The band gap of Ag2GeS3 (Cmc2_1) as a function of biaxial strain in the (100) plane

At which biaxial strain in the (100) plane does the band gap of Ag2GeS3 (Cmc2_1) reach 0.92 eV, within 0.01 eV? I answer this question with calculations using r2SCAN in VASP 6.6.1. The available data are limited to the settings 0, +0.8, +1.6 and +2.4 %.

I started the search at +2.4 %, where the value comes out as 0.67 eV.

I began at one end of the range of settings, and the result there was too low. All remaining candidates lie on the opposite side, so the second run uses +1.6 %. It gives 0.75 eV.

From the last two runs, a linear estimate puts the target at roughly -0.10 %. At 0 %, the nearest available setting, the result is 0.92 eV.

The result falls within the tolerance, and three runs were enough to reach it.

I summarise the runs of this section in the table below, keeping the order in which they were done.

```
strain (%)  band gap (eV)
2.4                  0.67
1.6                  0.75
0                    0.92
```